Target: a density of 6.547 g/cm³ for La (hcp), within 0.010 g/cm³. Setting varied: biaxial strain in the (0001) plane. Method: PBEsol in VASP. Only the settings -1.6, -0.8, 0, +0.8 and +1.6 % can be used here, so any value in between has to be judged from these runs.

The first run, at 0 %, gives 6.679 g/cm³. The current value is too high, and stretching a crystal usually lowers its density. This points to +1.6 % as the next setting. The run gives 6.542 g/cm³. This run, at +1.6 %, gives 6.542 g/cm³ and meets the target. We stop here after two runs. For reference, interpolating between the runs puts exactly 6.547 g/cm³ at about +1.542 %.